To find a crystal with a density of 6.952 g/cm³, within 0.300 g/cm³, among 14 crystals that contain palladium, the candidates are calculated successively with PBEsol in Quantum ESPRESSO 7.5. The table below gives the mean atomic mass of every candidate, which is known in advance.

```
candidate,mean atomic mass (u)
CoNi2PdSi4 (Pm),49.4
InNiPd2 (F-43m),96.6
ZnAl4Ag2Pd (Amm2),61.9
ZrPdTe4 (C2/m),118.0
Au2PdSn (Heusler),154.8
CaPd2 (cubic Laves),84.3
Au3Pd (I4/mmm),174.3
CoPdSO (R3m),53.4
FePd3 (R-3m),93.8
PdSe (rock salt),92.7
Cd3PdN (Pm-3m),91.5
TaPdGe (P4/nmm),120.0
PdIrSi2 (Pmm2),88.7
Ni2Pd (P-6m2),74.6
```

In earlier results for crystals that contain palladium, the mean atomic mass and the density mostly rise together, those with a higher mean atomic mass having a higher density. This serves as a guide to the choice.

For PdIrSi2, the first candidate, the calculation yields 10.803 g/cm³.

Since the value exceeds the target, the next candidate should have a lower mean atomic mass. The choice falls on CoNi2PdSi4 (49.4 u), which gives 6.622 g/cm³.

Drawing a straight line through the two most recent results, the target corresponds to a mean atomic mass of approximately 52.5 u. The closest remaining candidate is CoPdSO, at 53.4 u, which gives 7.062 g/cm³.

This crystal is therefore the one sought, and the search ends.